# Finding a target net spin moment per atom among crystals that contain iron

Calculations with LDA in Quantum ESPRESSO, done one candidate at a time, were used to find which of 16 crystals that contain iron has a net spin moment per atom of 1.149 μB, within 0.060 μB. Before these calculations, all crystal structures were relaxed with PBEsol. For reference, here is the density of states near the Fermi level of every candidate, taken from earlier calculations:

```
candidate	structure	DOS within 0.2 eV of the Fermi level (states/eV per atom)
FeB	Cmcm	0.827
NbFeCoSi	F-43m	0.395
FeNiAsBr	P3m1	1.209
MnFe	CsCl type	1.191
GaFe2Au	Heusler	0.968
BaZrFe2O6	P4/mmm	0.533
Fe2CoNi	R-3m	1.405
Fe3Co4Ni	Amm2	1.108
FeNiPt2	P2/m	0.971
VFeAs2	P-3m1	0.995
FePt3	Cu3Au type	1.191
Li2FeCoO4	P2/m	0.544
FeCoPd	P3m1	1.230
Fe4P	Pm-3m	1.307
MnFe2Ni2Pt3	Cmmm	1.002
Fe2Ni3Pd2Pt	Pmm2	0.859
```

The choice is guided by earlier results for crystals that contain iron, where a higher density of states near the Fermi level mostly came with a larger net spin moment per atom.

Starting with Fe3Co4Ni, the net spin moment per atom comes out as 1.742 μB. Above target, so the next candidate has a lower density of states near the Fermi level: Fe2Ni3Pd2Pt at 0.859 states/eV per atom. It gives 1.154 μB. Fe2Ni3Pd2Pt meets the target with 1.154 μB, after two runs.